# Matching a set lattice parameter b within a group of crystals of space group Immm that contain carbon

Which of 11 crystals of space group Immm that contain carbon has a lattice parameter b of 4.57 Å, within 0.01 Å? The lattice parameter b is calculated for one candidate at a time, with PET-MAD-S 1.6 in UPET.

Each candidate's mean atomic mass is known beforehand, as listed below.

```
candidate  mean atomic mass (u)
Ta2VC3                     74.8
Hf3CN2                     95.9
ZrNb2C3                    52.2
Ti2TaC3                    52.1
Zr3CN2                     52.3
Ti3CN2                     30.6
Ta2NbC3                    81.8
Ta3Mo2C5                   79.5
Hf4WC5                     95.8
HfTi2CN2                   52.4
Sc3CoC4                    30.2
```

The search was guided by earlier results for crystals of space group Immm that contain carbon. In these, the lattice parameter b is mostly larger where the mean atomic mass is higher. The first candidate is HfTi2CN2. Its lattice parameter b is 4.42 Å. This is too low. A crystal with a higher mean atomic mass is next. This is Ta2NbC3, with a mean atomic mass of 81.8 u. It gives 4.47 Å. The result is below the target. So the next candidate has a higher mean atomic mass: Hf3CN2, at 95.9 u. It gives 4.56 Å. This is the crystal that was looked for. No further crystals were checked.